### Ba2MgInGe2 (Pmm2): matching a target density by adjusting the share of Ge replaced by Si

Using the unnamed code with r2SCAN, we search for the share of Ge replaced by Si at which Ba2MgInGe2 (Pmm2) has a density of 4.897 g/cm³, to within 0.030 g/cm³. Runs can be done at 0, 25, 50, 75 and 100 %, but not at any setting in between or beyond.

The first run, at 100 %, gives 4.217 g/cm³. The value from the first run, taken at one end of the settings, is too low. Settings on one side are all that is left to try. Next comes 75 %, giving 4.391 g/cm³. A linear estimate from the last two runs points to about 2 %. We use 0 %, the nearest setting we can run, and obtain 4.915 g/cm³. This lies within the tolerance, and we stop here after three runs.